## Search for a target effective hole mass among crystals that contain aluminium

Aim: find which of 13 crystals that contain aluminium reaches an effective hole mass of 0.43 mₑ, give or take 0.04 mₑ. Method LDA, program CP2K, one crystal at a time. I did not relax the structures with the method used for these numbers. They were relaxed with PBEsol first.

Table of minimum direct gap for the candidates, taken from earlier calculations:

| candidate | structure | minimum direct gap (eV) |
|---|---|---|
| YSc2Al3N6 | C2/m | 1.67 |
| Sc2AlInSe6 | R3 | 0.75 |
| Sc2Al3B3N8 | Pm | 2.08 |
| Y2ScAlO6 | R-3 | 4.33 |
| YAl2GaN4 | P-42m | 2.60 |
| Al4InAs2P3 | Imm2 | 1.29 |
| InAlN2 | R3m | 0.93 |
| Sc3Al2InN6 | Cm | 1.92 |
| Al3InAs4 | Pm | 1.05 |
| LaYAl2O6 | P4/mmm | 3.37 |
| Al4GaP5 | Imm2 | 1.53 |
| GaAlN2 | Pmc2_1 | 3.05 |
| Sc2AlGaN4 | Cm | 1.40 |

My choice follows earlier results for crystals that contain aluminium, in which a larger minimum direct gap mostly came with a larger effective hole mass. Run 1 is YAl2GaN4, giving 1.59 mₑ. Above target, so I go to InAlN2, with a smaller minimum direct gap of 0.93 eV, and get 0.36 mₑ. Linear estimate: a minimum direct gap of about 1.03 eV. Among the remaining crystals Al3InAs4 comes closest at 1.05 eV. It gives 0.20 mₑ. Against the rule of thumb, Al3InAs4 takes me further from the target. The minimum direct gap alone does not decide it, and I go on. Since the value is too low, I pick YSc2Al3N6, whose minimum direct gap is larger at 1.67 eV. Result: 0.46 mₑ. This crystal meets the target of 0.43 mₑ, and the search is over.